The aim is to find the pressure at which the volume per atom of MgRuP2 (R3m) reaches 20.353 Å³, to within 0.050 Å³. This is answered with PBE calculations in Quantum ESPRESSO. The available runs are restricted to 0, 1, 2, 3 and 4 GPa.

At 0 GPa, the starting point, the result is 20.822 Å³. It is known that pressure lowers the volume per atom. With the present value too high, the search therefore moves to 2 GPa, which returns 20.341 Å³. This is within tolerance of the target, so the search ends here. Interpolation between the results puts the setting for exactly 20.353 Å³ at approximately 1.95 GPa.